# Band gap among crystals that contain calcium

Task: pick out, from 11 crystals that contain calcium, one with a band gap of 4.7 eV (within 0.2 eV). The band gap comes from r2SCAN+rVV10 runs in VASP 6.6.1, one crystal per run. Before these calculations, each crystal structure had been relaxed with r2SCAN. The mean atomic mass is already known for every candidate. It is listed below.

| candidate | mean atomic mass (u) |
|---|---|
| CaPd2As2 (I4/mmm) | 80.6 |
| SrCaTi2O6 (P4mm) | 31.9 |
| CaSn2PbO6 (P4/mmm) | 58.1 |
| Ca2ZrSnO6 (Fm-3m) | 38.6 |
| Ca6GeO8 (Fm-3m) | 29.4 |
| CaHgGeSb2 (P-6m2) | 111.4 |
| Ca2SiO4 (Pnma) | 24.6 |
| CaY4CdSe8 (F-43m) | 81.4 |
| Ca2CdGeO5 (Pmm2) | 38.4 |
| Ca4ZnBi (P4mm) | 72.4 |
| CaMoO4 (I4_1/a) | 33.3 |

For crystals that contain calcium, earlier results link mean atomic mass and band gap. Where the mean atomic mass is higher, the band gap is mostly smaller. That steers the search.

Our first choice is CaPd2As2. The calculation gives 0.0 eV.

The value falls short. We choose Ca2SiO4 next, since its mean atomic mass, 24.6 u, is lower. It gives 4.6 eV.

This crystal meets the target of 4.7 eV. The search is complete.